This search asks which of 13 crystals that contain tellurium reaches a minimum direct gap of 1.6 eV, with a tolerance of 0.1 eV. The calculations use HSE06@PBE in GPAW 26.7.0 and treat the candidates one by one. It is important to know that the atomic positions and cell shapes came from an earlier relaxation with PBE+D3(BJ).

Before calculating anything, we collect the known mean atomic mass of every candidate in a table.

| candidate | structure | mean atomic mass (u) |
|---|---|---|
| Bi2Te2Se | R3m | 150.43 |
| BiSb3Te3Se3 | Cm | 119.40 |
| WMoTe4 | C2/m | 131.70 |
| W4TeSe7 | Cm | 117.98 |
| W2TeS3 | P-3m1 | 98.58 |
| GaTe | P6_3mc | 98.66 |
| GaTeCl | Pnnm | 77.59 |
| W2Te3Se | P-3m1 | 138.24 |
| Ga8TeSe7 | P3m1 | 77.39 |
| In3TeSeS | Cm | 97.18 |
| Bi2Sb2Te2SeS3 | Pm | 109.18 |
| Mo4TeSeS6 | Pm | 65.23 |
| WMo3Te2Se3S3 | Pm | 88.33 |

We can let earlier results guide the search. Among crystals that contain tellurium, those with a higher mean atomic mass have mostly shown a smaller minimum direct gap.

Our first choice is W2TeS3. Its minimum direct gap turns out to be 2.0 eV. The result is too high. Following our rule, we turn to W4TeSe7, which has a higher mean atomic mass of 117.98 u, and obtain 1.6 eV. With this result we have found the crystal we were after, and no further calculations are needed. In total, the search for 1.6 eV took two runs.